Finding the right biaxial strain in the (001) plane for a chosen volume per atom in InBAsP (Pmn2_1)

Our target is a volume per atom of 18.306 Å³ for InBAsP (Pmn2_1), within 0.030 Å³, and the setting to vary is the biaxial strain in the (001) plane. Each run is a PBEsol calculation in VASP 6.6.1. Any answer has to come from a short list, since runs are available at -2.4, -1.6, -0.8 and 0 % and nowhere in between.

Starting at -2.4 %, we obtain 18.132 Å³.

At this point the value is too low. It is well established that stretching a crystal usually gives it more volume, so -1.6 % is the sensible next step. It gives 18.311 Å³. Close enough to the target of 18.306 Å³, that result ends the search.